Selecting among crystals of four elements by formation energy

To find a crystal with a formation energy of -0.63 eV/atom within 0.03 eV/atom among 13 crystals of four elements, candidates are calculated one after another with PBEsol in Quantum ESPRESSO.

Known values of mean atomic mass for the candidates are as follows.

| candidate | structure | mean atomic mass (u) |
|---|---|---|
| Hg3PtTeSe3 | P4/mmm | 145.2 |
| KYMgN2 | P-4m2 | 36.1 |
| AlHgSbSe | R3m | 107.1 |
| Cr2AlCuS6 | R3 | 38.7 |
| TaCo2Ru2W | Imm2 | 114.1 |
| In3Ni6CuAg2 | P-6m2 | 81.3 |
| GaInAgPt | F-43m | 121.9 |
| Fe3Ni6Si2Ge | P-3m1 | 54.0 |
| MgCuH3F | Amm2 | 18.3 |
| AlGa2In2As5 | Cm | 77.1 |
| Ba2Zr2Hf3O12 | R-3 | 62.3 |
| Pb8Sb4H2O | I4/mmm | 144.2 |
| AlGaInP3 | Pm | 50.7 |

Earlier results for crystals of four elements show that those with a higher mean atomic mass mostly have a higher formation energy, and this guides the choice of candidates.

For AlGaInP3, the first candidate, the result is -0.38 eV/atom. The next candidate, Cr2AlCuS6, has a lower mean atomic mass of 38.7 u, chosen because the last result was too high. Its result is -0.65 eV/atom. This crystal meets the target of -0.63 eV/atom, so the search ends after two runs.